Finding the share of Se replaced by S that gives Ga2TeSe (single layer) a desired maximum zone-centre vibration frequency

To find out which share of Se replaced by S gives Ga2TeSe (single layer) a maximum zone-centre vibration frequency of 291.3 cm⁻¹, within 0.7 cm⁻¹, we carry out a series of PET-OMat-S calculations in UPET 0.3.1. Calculations are available only at the following settings: 0, 33.3, 66.7 and 100 %.

A first calculation at 66.7 % yields 289.0 cm⁻¹. Being below the target, this result calls for a second run to find the trend. At 33.3 % we obtain 284.4 cm⁻¹.

Since that step took us further from the target, we turn round and try 100 %. It yields 291.8 cm⁻¹. Since this agrees with 291.3 cm⁻¹ within the tolerance, the search is complete after three runs. If exactly 291.3 cm⁻¹ is wanted, interpolation between the runs suggests about 94.1 %.